The task is to find, among 15 films that contain zirconium, a crystal with an ionisation energy of 8.7 eV. The tolerance is 0.2 eV. The calculations use HSE06@PBE in GPAW 26.7.0, one candidate at a time. The structures used here were not relaxed with the same method. Their relaxation had been done with PBEsol. The band gap of every candidate is known from earlier calculations. It is shown below.

| candidate | crystal structure | film | band gap (eV) |
|---|---|---|---|
| Zr3Sn3Te2S10(110) | – | 8 Å, Te at the surface | 1.085 |
| ZrGeO4(010) | Cmmm | 6.7 Å | 3.690 |
| Zr2SeO3(100) | – | 10 Å, Se at the surface | 1.685 |
| ZrSiO4(001) | I4_1/a | 10.5 Å | 6.273 |
| ZrSiSO3(110) | – | 9 Å, S at the surface | 3.421 |
| ZrSe2(100) | Pca2_1 | 13.3 Å | 1.651 |
| BaZrS3(11-20) | P3m1 | 4.5 Å | 3.821 |
| Zr3Hf3S4O8(001) | – | 8 Å, S at the surface | 3.361 |
| Zr3Hf2O10(110) | – | 7 Å, Hf at the surface | 5.248 |
| ZrSiN2F2(010) | – | 7 Å, F at the surface | 4.066 |
| Zr2SO3(100) | – | 10 Å, S at the surface | 2.540 |
| Li2ZrN2(10-11) | P-3m1 | 7.5 Å | 2.171 |
| ZrSnS4(110) | Imma | 7.7 Å | 1.857 |
| ZrHfSO3(010) | – | 10 Å, S at the surface | 3.699 |
| ZrSi3O8(100) | Cmmm | 9.1 Å | 3.915 |

Earlier results for films that contain zirconium help here. In them, band gap and ionisation energy mostly increase together. The choice of candidate follows from this.

ZrSi3O8(100) is the first candidate. It gives an ionisation energy of 8.1 eV.

The value lies below the target. So the next candidate should have a larger band gap. We take Zr3Hf2O10(110), whose band gap is 5.248 eV. The result is 7.3 eV.

The result for Zr3Hf2O10(110) moved away from the target. This goes against the rule of thumb. So the band gap is not all that counts. The search goes on. Since the result is too low, the next candidate has a larger band gap. It is ZrSiO4(001), whose band gap is 6.273 eV. The calculation gives 8.7 eV.

This is within the tolerance of the target. This crystal is the one we were looking for.